# Finding the strain along [111] under uniaxial stress at which Cu2O (Pn-3m) reaches the wanted transverse strain

I search for the strain along [111] under uniaxial stress that gives Cu2O (Pn-3m) a transverse strain of -0.7 %, within 0.1 %. The runs use PBE+D3 in CP2K. I can run the calculations at -3, -1.5, +1.5 and +3 % and at no other settings.

The first run, at +3 %, gives -1.5 %.
The value so far is too low. Since a crystal that is stretched in one direction usually shrinks across it, I move to -1.5 %, which gives 0.7 %.
Going by a straight line through the last two points, the target lies at about +1.4 %. So I take +1.5 %, the nearest setting, which gives -0.7 %.
It falls within the tolerance, which ends the search after three runs.